Which of 11 crystals of three elements has a band gap of 3.07 eV, within 0.20 eV? The band gap was calculated for one candidate at a time with HSE06 in VASP. Structural relaxation was carried out beforehand with PBEsol, and the resulting structures were used without further change. For every candidate, the mean atomic mass is known beforehand and given below.

\begin{tabular}{lr}
\hline
candidate & mean atomic mass (u) \\
\hline
TiGeO4 (C2) & 30.75 \\
Zr3HfO8 (Cm) & 48.35 \\
PtSeS (P2\_1/c) & 102.04 \\
Si3GeO8 (P321) & 23.74 \\
Mg3PbS4 (Pm-3m) & 51.04 \\
Cd5HgSe6 (P-3m1) & 103.04 \\
Sr2ZnN2 (I4/mmm) & 53.73 \\
Sc2CdS4 (spinel) & 47.22 \\
TaPO5 (C2/m) & 41.70 \\
Sr3Hf2O7 (I4/mmm) & 60.99 \\
Pb2SeS (P-3m1) & 131.36 \\
\hline
\end{tabular}

Earlier results for crystals of three elements show that those with a higher mean atomic mass mostly have a smaller band gap. This tendency guides the choice of the next candidate.

The value obtained for TiGeO4, the starting candidate, is 5.83 eV.

As the result exceeds the target, the search moves to a higher mean atomic mass. The next candidate, Sr3Hf2O7 (60.99 u), yields 5.22 eV.

To lower the result, a candidate with a higher mean atomic mass is needed. PtSeS, at 102.04 u, gives 1.86 eV.

No untried candidate has a mean atomic mass in the range from 60.99 u to 102.04 u, which is where the results so far and the guiding rule place the wanted crystal. The search therefore stops here. The nearest value obtained was 1.86 eV, for PtSeS.